Finding the biaxial strain in its plane that gives Bi2Te2Se (single layer) a chosen band gap

This section describes a search: at which biaxial strain in its plane does the band gap of Bi2Te2Se (single layer) come to 1.25 eV, within 0.02 eV? The calculations were done with r2SCAN+D3(BJ), using VASP 6.6.1. For this question the available settings are -2, -1, 0, +1 and +2 %. Intermediate values cannot be run.

The first run, at 0 %, gives 1.16 eV. This is too low, and one run does not tell us which way to go, so a second run is made at -1 %. It gives 1.24 eV. With 1.24 eV at -1 %, the target is met after two runs.